# Adjusting biaxial strain in its plane to reach a target electron affinity in MoSeS (single layer)

This search looks for the biaxial strain in its plane that brings the electron affinity of MoSeS (single layer) to 4.29 eV within 0.02 eV. All runs use PBEsol in GPAW. At present, the calculations can be carried out at -2, -1, 0, +1 and +2 % only.

A first run at 0 % comes out at 4.02 eV.

That is too low, and one run does not show which way to go, so a second run follows at +2 %. It gives 4.28 eV.

This lies within the tolerance, so the search ends here.